### Finding a suitable bulk modulus among crystals that contain phosphorus

Among 11 crystals that contain phosphorus, we search for one whose bulk modulus equals 211.5 GPa to within 6.0 GPa. Each candidate is calculated in turn with PET-OMat-S in UPET 0.3.1. For each candidate, the table below lists the formation energy obtained in earlier calculations.

| candidate | structure | formation energy (eV/atom) |
|---|---|---|
| Nb2BP | P6_3/mmc | -0.80 |
| Mn2CrNi3P3 | Amm2 | -0.56 |
| Al6As4PN | Pmm2 | -0.53 |
| AlGaInP3 | Pmm2 | -0.41 |
| Al3Ga3As4P2 | Cm | -0.44 |
| In3AsP2 | P4mm | -0.02 |
| Ga3In3SbAsP4 | Pm | -0.23 |
| TaNb3P3N | Pm | -0.86 |
| In5SbP4 | I-4m2 | -0.18 |
| Sc3B5P8 | Pm | -0.40 |
| Zr4Sb5P3 | Pm | -0.59 |

For crystals that contain phosphorus, earlier results indicate that the bulk modulus is mostly lower where the formation energy is higher. This relation helps in choosing which candidate to try.

1. The search starts with Al6As4PN, whose bulk modulus is found to be 76.8 GPa.
2. As the value is too low, the next candidate should have a lower formation energy. For TaNb3P3N, with -0.86 eV/atom, the calculation gives 207.4 GPa.

Since this result falls within the tolerance, this is the crystal that was sought, found after two runs.